Finding the thickness of a film with (100) faces at which Al2CuAgTe4 (I-42m) reaches the wanted electron affinity

I search for the thickness of a film with (100) faces that gives Al2CuAgTe4 (I-42m) an electron affinity of 4.048 eV, within 0.010 eV. The runs use N12 in VASP 6.6.1. These values use structures that I first relax with HSE06. The available runs cover 6.1, 9.1, 12.1 and 15.2 Å, with nothing in between.

The first run, at 12.1 Å, gives 4.143 eV. That is too high, and one run does not tell me which way to go, so I make a second run at 9.1 Å. It gives 4.044 eV. That result is close enough to 4.048 eV, and the search ends after two runs.